Which of 14 crystals of two elements has a maximum zone-centre phonon frequency without LO shift of 799.87 cm⁻¹, within 30.00 cm⁻¹? The maximum zone-centre phonon frequency without LO shift was calculated for one candidate at a time with optB88-vdW in CP2K. The table below gives, for each candidate, the mean nearest-neighbour distance obtained in earlier calculations.

<table>
<tr><th>candidate</th><th>mean nearest-neighbour distance (Å)</th></tr>
<tr><td>SnS2 (Pa-3)</td><td>2.642</td></tr>
<tr><td>SnO2 (rutile)</td><td>2.091</td></tr>
<tr><td>TiAl2 (Cmmm)</td><td>2.729</td></tr>
<tr><td>AlSb (zinc blende)</td><td>2.701</td></tr>
<tr><td>PdSb2 (Pa-3)</td><td>2.759</td></tr>
<tr><td>YH2 (fluorite)</td><td>2.238</td></tr>
<tr><td>LiH (P6_3/mmc)</td><td>1.896</td></tr>
<tr><td>GaN (rock salt)</td><td>2.147</td></tr>
<tr><td>TaN (WC type)</td><td>2.231</td></tr>
<tr><td>RuB2 (Pmmn)</td><td>1.933</td></tr>
<tr><td>YRh (CsCl type)</td><td>2.967</td></tr>
<tr><td>NbW (Cmmm)</td><td>2.796</td></tr>
<tr><td>RuSi2 (fluorite)</td><td>2.474</td></tr>
<tr><td>PbS (rock salt)</td><td>3.038</td></tr>
</table>

Among crystals of two elements, a larger mean nearest-neighbour distance has in earlier results mostly gone together with a lower maximum zone-centre phonon frequency without LO shift, and the search makes use of this. A first calculation on PbS yields 40.63 cm⁻¹. The next candidate is TaN, selected for its smaller mean nearest-neighbour distance of 2.231 Å, since the previous value was too low. Its result is 527.06 cm⁻¹. As the result falls short of the target, the search moves to a smaller mean nearest-neighbour distance. The next candidate, RuB2 (1.933 Å), yields 797.41 cm⁻¹. The result falls within the tolerance, so this crystal is the one that was looked for, and the search ends after three runs.